### Selecting a crystal by density from crystals of two elements

To find which of 11 crystals of two elements has a density of 2.34 g/cm³ within 0.30 g/cm³, I calculated the candidates one by one using VASP at the PBEsol level. Below, each candidate is listed with its mean atomic mass, which is already known.

```json
[
  {"candidate": "ZrSe (WC type)", "mean atomic mass (u)": 85.1},
  {"candidate": "CoPd (P4/mmm)", "mean atomic mass (u)": 82.7},
  {"candidate": "In2Cu (antifluorite)", "mean atomic mass (u)": 97.7},
  {"candidate": "Si7C (R-3m)", "mean atomic mass (u)": 26.1},
  {"candidate": "Y5Bi3 (P6_3/mcm)", "mean atomic mass (u)": 133.9},
  {"candidate": "YSi (Cmcm)", "mean atomic mass (u)": 58.5},
  {"candidate": "Fe3Au (Cu3Au type)", "mean atomic mass (u)": 91.1},
  {"candidate": "Ta2Cu (P4/mmm)", "mean atomic mass (u)": 141.8},
  {"candidate": "Mg3Bi (Cu3Au type)", "mean atomic mass (u)": 70.5},
  {"candidate": "Ge5C3 (Pmm2)", "mean atomic mass (u)": 49.9},
  {"candidate": "NbP (P6_3/mmc)", "mean atomic mass (u)": 61.9}
]
```

For crystals of two elements, earlier results indicate that the density is mostly higher where the mean atomic mass is higher. I chose the candidates accordingly. I began with Y5Bi3, which gave 7.95 g/cm³. The value was too high. CoPd has a lower mean atomic mass (82.7 u) and gave 10.83 g/cm³. Against expectation, CoPd moved the value away from the target, and the mean atomic mass is therefore not the whole story. To bring the value down, I chose Si7C, whose mean atomic mass is lower at 26.1 u. Its result was 2.36 g/cm³. That places the crystal within the tolerance, and the search among the candidates ended there.